The question for FeNi (P4/mmm) is at which thickness of a film with (101) faces its density of states near the Fermi level reaches 0.806 states/eV per atom, within 0.004 states/eV per atom. We are answering it with r2SCAN+rVV10 calculations in the unnamed plane-wave code. The crystal structures were relaxed beforehand with PBE. The available settings are 6.2, 8.2, 10.3 and 12.3 Å, and nothing in between can be run.

The first run, at 8.2 Å, gives 0.732 states/eV per atom.

That is too low, and one run doesn't tell us which way to go, so we tried 10.3 Å next. It gives 0.724 states/eV per atom.

Since the last step went the wrong way, the next run is at 6.2 Å, on the other side. It comes out at 0.805 states/eV per atom.

With that inside the tolerance, we can stop. The search used three runs altogether.